Calculations with PBEsol in VASP are used to find the biaxial strain in the (001) plane that brings the strain normal to the plane of Li2CdSiO4 (C2/m) to 0.692 %, within 0.100 %. Calculations can be done at -2.4, -1.2, +1.2 and +2.4 % and at no other setting.

A first calculation at +1.2 % yields -0.632 %. It is known that a crystal that is stretched in a plane usually gets thinner across it. With the current value too low, the search continues at -2.4 %, which yields 1.399 %.

By a linear estimate from the last two runs, the target lies at about -1.1 %. The next run is at -1.2 %, the nearest available setting, and gives 0.681 %. The run at -1.2 % gives 0.681 %, which meets the target. The search took three runs.